**Finding the isotropic strain that gives InP (zinc blende) a chosen width of the top valence band**

Here we search for one setting. What isotropic strain brings the width of the top valence band of InP (zinc blende) to 2.76 eV? We accept any result within 0.02 eV. The runs use the unnamed code with PBE. Keep in mind that we cannot pick any setting we like. Runs exist for -3, -2, -1.5, -1, -0.5, 0, +0.5, +1 and +2 % and nothing else.

The first run is at 0 %. It gives 2.70 eV. The result lies below the target. One run gives no direction, so we test +2 %. That gives 2.45 eV. Draw a straight line through the last two runs. It reaches the target at about -0.48 %. The nearest available setting is -0.5 %. It gives 2.76 eV. That meets the tolerance. No further runs are needed.